Using VASP 6.6.1 and r2SCAN, the change in volume per atom of 12 indium-doped crystals is calculated one candidate at a time until a value of 2.8 % within 0.1 % is found. Listed below is the distance to the site's neighbours of every candidate, as known from earlier calculations.

| candidate | crystal structure | defect | mean distance to neighbours (Å) |
|---|---|---|---|
| BaCd11 | I4_1/amd | In-doped, cell of 24 atoms | 3.256 |
| SiGe3Sn2 | P3m1 | In-doped, cell of 24 atoms | 2.587 |
| Li2Mg2BiAs | P-4m2 | In-doped, cell of 24 atoms | 3.109 |
| TaSiC2 | P6_3mc | In-doped, cell of 32 atoms | 2.183 |
| Al5As4P | R3m | In-doped, cell of 30 atoms | 2.600 |
| Mo3Si | Fm-3m | In-doped, cell of 32 atoms | 2.764 |
| ZrAl3 | I4/mmm | In-doped, cell of 32 atoms | 2.983 |
| SnPb3S4 | Cmmm | In-doped, cell of 32 atoms | 2.948 |
| Nb3Ge | Pm-3n | In-doped, cell of 32 atoms | 2.960 |
| Zn2SiO4 | I-42d | In-doped, cell of 28 atoms | 2.038 |
| PtS | P4_2/mmc | In-doped, cell of 32 atoms | 2.578 |
| RhO2 | P4_2/mnm | In-doped, cell of 24 atoms | 2.084 |

For indium-doped crystals, earlier results indicate that the change in volume per atom is mostly smaller where the distance to the site's neighbours is larger. Candidates are chosen accordingly.

A value of 1.8 % is calculated for the first candidate, In-doped Mo3Si.

A smaller distance to the site's neighbours is sought because the last value is too low. The candidate In-doped PtS (2.578 Å) is taken and gives 1.9 %.

With the result too low, In-doped TaSiC2 is calculated next, as its distance to the site's neighbours of 2.183 Å is smaller. The value obtained is 2.8 %.

This result is close enough to 2.8 %, and the crystal is taken as the one sought. In total, three runs were made.